Search over biaxial strain in the (010) plane for a target minimum direct gap of ZnSiN2 (Pna2_1)

The aim is a minimum direct gap of 3.51 eV for ZnSiN2 (Pna2_1), within 0.02 eV, and the biaxial strain in the (010) plane needed for it is determined by calculation (PBEsol, Quantum ESPRESSO). All calculations were performed on structures previously relaxed with PBE. The choice of setting is confined to -2, -1, 0, +1 and +2 %, as runs cannot be performed anywhere else.

A first run was made at 0 %, giving 3.43 eV. A second run at +1 % was needed, because the value was too low and one run alone gives no direction. It yielded 3.34 eV. A straight line through the last two runs reaches the target at about −0.9 %. The nearest available setting, −1 %, was run next and gave 3.51 eV. The value is accepted, since it falls within the tolerance of the target. The search ends after three runs.